## Search over pressure for a chosen maximum zone-centre phonon frequency without LO shift of LiGa2Ir (Heusler)

This section looks for the pressure that gives LiGa2Ir (Heusler) a maximum zone-centre phonon frequency without LO shift of 377.25 cm⁻¹, within 3.00 cm⁻¹. All runs use PET-OMAD-S in UPET 0.3.1. Calculations are available only at 0, 3, 6, 9 and 12 GPa.

Run 1 is at 0 GPa and gives 369.43 cm⁻¹.

A value that is too low came from the first run. That run used a setting at the end of the range. The remaining candidates all lie on one side. 3 GPa comes next. The result is 382.04 cm⁻¹.

The search ends without a match. The results for the adjacent settings 0 GPa and 3 GPa bracket the target of 377.25 cm⁻¹. Both miss the tolerance. The nearer result is 382.04 cm⁻¹, from 3 GPa. A straight line between them crosses the target at about 1.9 GPa.